**A screen of crystals that contain zirconium by shear modulus**

We looked for a crystal among 11 crystals that contain zirconium whose shear modulus is 77.2 GPa, with a tolerance of 5.0 GPa. Each candidate was calculated in turn with PET-OMat-S in UPET.

For each candidate, the mean nearest-neighbour distance is known from previous calculations:

```
candidate      structure  mean nearest-neighbour distance (Å)
ScZrIr4            F-43m                                2.768
Zr7V               P-6m2                                3.048
ZrTi6C2N5             Cm                                2.112
Zr3CN2            P2_1/m                                2.297
SrZrSi2             Amm2                                2.694
ZrCrMo4N6           P3m1                                2.153
Zr4Ir7Ge6          Im-3m                                2.650
ZrMoN2              R-3m                                2.221
Zr2Ni2IrRuSi4       C222                                2.452
ScZrMnCo            P4mm                                2.734
ZrHf3Mn8            P3m1                                2.570
```

Our choice was guided by earlier results for crystals that contain zirconium, where those with a larger mean nearest-neighbour distance mostly have a lower shear modulus.

The first candidate is SrZrSi2, and its shear modulus comes out as 39.1 GPa. This is too low, so next we tried a crystal with a smaller mean nearest-neighbour distance: Zr2Ni2IrRuSi4, whose mean nearest-neighbour distance is 2.452 Å. It gives 77.0 GPa. So this is the crystal we were looking for.